Using revPBE in the unnamed plane-wave code, we look through 11 crystals of three elements one by one for a density of 5.35 g/cm³, within 0.10 g/cm³.

We already have the mean atomic mass for all the candidates. It is given in the table below.

```
candidate	mean atomic mass (u)
LuTiO (P4/nmm)	79.61
SrVO3 (cubic perovskite)	37.31
CsSe2N (R-3m)	76.21
TaSbSe (P4/mmm)	127.23
EuCd2P2 (P-3m1)	87.75
SrCo2P2 (I4/mmm)	53.49
Zr3TiN4 (P4/mmm)	47.20
CaSi2Sb2 (P-3m1)	67.95
Li2RuN2 (P-3m1)	28.59
Hf3TiN4 (P-6m2)	79.92
PbZrO3 (cubic perovskite)	69.28
```

Previous results for crystals of three elements point to a trend: a higher mean atomic mass mostly comes with a higher density. The search follows this trend.

For PbZrO3, the first candidate, the calculated density is 7.71 g/cm³. The result is too high. Choosing a lower mean atomic mass, we take Zr3TiN4, whose mean atomic mass is 47.20 u, and get 6.67 g/cm³. This is above the target, so we move to a crystal with a lower mean atomic mass, namely Li2RuN2 (28.59 u), which gives 5.18 g/cm³. From a straight line through the last two results, the mean atomic mass we want is about 30.71 u. The nearest remaining candidate is SrVO3 (37.31 u), giving 5.29 g/cm³. That makes this the crystal we were after, and the search is complete.